# Picking a crystal by its band gap from crystals that contain aluminium

One of 13 crystals that contain aluminium is wanted whose band gap is 3.296 eV within 0.100 eV. The band gap comes from HSE06 runs in the unnamed code, one crystal per run. Structures were relaxed beforehand with PBE. Already available for every candidate is its mean atomic mass:

| candidate | structure | mean atomic mass (u) |
|---|---|---|
| AlInO3 | R3c | 38 |
| Ga3AlN4 | C2/m | 37 |
| ScAlIn2N4 | Pmm2 | 45 |
| BaHfAl2O6 | P4/mmm | 47 |
| AlIn2As2P | Imm2 | 73 |
| ZnAlInO4 | R3m | 39 |
| AlHO2 | Pnma | 15 |
| NbAlO4 | Cmc2_1 | 31 |
| YAl5N6 | C2/m | 26 |
| AlGaIn2As4 | P3m1 | 78 |
| ScAlCu2O4 | P-3m1 | 33 |
| MnAl2FeF10 | C2/m | 25 |
| VAlNi2O6 | R3 | 29 |

The mean atomic mass serves as a guide here, since earlier results for crystals that contain aluminium show that a higher mean atomic mass mostly comes with a smaller band gap.

First run: Ga3AlN4, giving 2.276 eV. Too low, so next comes a crystal with a lower mean atomic mass: MnAl2FeF10, at 25 u. It gives 4.589 eV. The result is above the target. We move to a higher mean atomic mass and take ScAlCu2O4 (33 u), which gives 3.275 eV. This crystal is the one sought, and the search ends here.